The task is to find the pressure that brings the mean nearest-neighbour distance of Cu3Au (Cu3Au type) to 2.68 Å, within 0.01 Å. Each run is a calculation with MACE-MPA-0 in MACE. The calculations are limited to the settings 0, 4, 8, 12 and 16 GPa.

The first run is at 4 GPa. It gives 2.65 Å.

Physics helps here: pressure usually brings the atoms closer together. The current value is too low. So we move to 0 GPa. Its result is 2.68 Å. The value matches the target within the tolerance. The search is complete after two runs.